Using MACE 0.3.16 with MACE-MPA-0, we look for the strain along [001] under uniaxial stress at which the mean nearest-neighbour distance of Zr2TiPdSi4 (Pm) comes to 2.5575 Å, to within 0.0005 Å. At settings other than 0, +1.5, +3 and +4.5 %, no runs can be done.

A first calculation at 0 % returns 2.5611 Å. With the first run at a limit of the range and its value too high, the remaining choices all lie on one side. The run at +1.5 % yields 2.5578 Å. The target of 2.5575 Å is met within the tolerance, and the search is complete after two runs.